The question here is which strain along [0001] under uniaxial stress brings the density of AlGaO3 (R-3) to 5.07 g/cm³ within 0.01 g/cm³. It is answered with PBE calculations in VASP. The choice is limited to -1.2, 0, +1.2 and +2.4 %, because runs were possible only at these settings.

The first run, at 0 %, gives 5.10 g/cm³. Up to this point the value was too high. It is known that stretching a crystal usually lowers its density, so the search moved to +1.2 % and obtained 5.07 g/cm³. This is within the tolerance, so the search ended after two runs.